For TaNbO5 (Pmn2_1), the biaxial strain in the (001) plane is varied until the volume per atom is 13.59 Å³ within 0.05 Å³. All runs use PBEsol in SIESTA. Calculations can be run at -3, -1.5, 0, +1.5 and +3 % only.

The first run, at 0 %, gives 13.84 Å³. The value so far is too high. Since stretching a crystal usually gives it more volume, the next run uses −3 %, which gives 13.36 Å³. A straight line through the last two runs reaches the target at about −1.6 %. The nearest available setting, −1.5 %, gives 13.60 Å³. This is within the tolerance. The search is complete after three runs.